### Exercise: the electron affinity of CuInS2 (I-42d) as a function of the thickness of a film with (110) faces

For CuInS2 (I-42d), we look for the thickness of a film with (110) faces at which the electron affinity comes to 4.06 eV, allowing a deviation of 0.02 eV. Each run uses HSE03 in VASP 6.6.1. Structural relaxation was not part of these runs: it had been done before with r2SCAN. Calculations are available only at the following settings: 3.9, 5.8, 7.8 and 9.7 Å.

To start, we try 7.8 Å, which gives 4.13 eV. So far the value is above the target. A second point at 9.7 Å gives 4.19 eV. Reversing direction to 5.8 Å gives 4.05 eV. That value lies close enough to the target of 4.06 eV, and the search stops after three runs.